Finding the strain along [010] under uniaxial stress that gives NaHO (P2_1/m) a target maximum zone-centre phonon frequency without LO shift

The question is at which strain along [010] under uniaxial stress the maximum zone-centre phonon frequency without LO shift of NaHO (P2_1/m) reaches 3669.72 cm⁻¹, within 0.40 cm⁻¹. I approached it with PET-OMAD-S calculations in UPET. It should be said that the calculations are restricted to -1.5, 0, +1.5 and +3 %.

At +3 %, the calculation gives 3660.92 cm⁻¹. An extreme setting was used first, and the value it produced is too low. The remaining options are all on one side, so the next run is at +1.5 %, with the result 3663.22 cm⁻¹.

Linearly, the target would be reached at about -2.7 %. The nearest setting available is -1.5 %, and it yields 3669.49 cm⁻¹. This meets the target within the tolerance. The search is complete after three runs.

The full set of runs, in the order in which they were carried out, is given below.

```
strain (%)  max. phonon at Γ, no LO shift (cm⁻¹)
3                                        3660.92
1.5                                      3663.22
-1.5                                     3669.49
```